Here it is shown how one of 10 sheets that contain bismuth can be found with a band gap within 0.02 eV of 0.56 eV. Each calculation is made with PBE+D3 in CP2K and covers a single candidate.

The table below gives the mean nearest-neighbour distance for each candidate, as obtained in earlier calculations.

| candidate | form | mean nearest-neighbour distance (Å) |
|---|---|---|
| Bi3SbTe6 | 2 layers | 3.09 |
| Bi2Se2S | 2 layers | 2.90 |
| InBi2SbS6 | 2 layers | 2.59 |
| BiSbSe3 | single layer | 2.86 |
| Bi2Se3 | single layer | 2.92 |
| Bi2S2O | single layer | 2.53 |
| Bi3SbTe4SeS | single layer | 2.98 |
| BiSbTe3 | 2 layers | 3.08 |
| Bi2Te3 | 2 layers | 3.13 |
| BiSbTe2Se | turned 180°, Te over Se | 3.04 |

Earlier results for sheets that contain bismuth show that those with a larger mean nearest-neighbour distance mostly have a smaller band gap. This is used to guide the choice of the next candidate.

The first candidate is InBi2SbS6, for which a band gap of 1.01 eV is obtained.

The value is too high. The next candidate is therefore Bi3SbTe4SeS, whose mean nearest-neighbour distance of 2.98 Å is larger, and 0.85 eV is found for it.

The result lies above the target. For this reason Bi2Te3 is taken next, as its mean nearest-neighbour distance is larger (3.13 Å). A value of 0.55 eV is obtained.

With this crystal the target is reached, so no further candidates need to be calculated.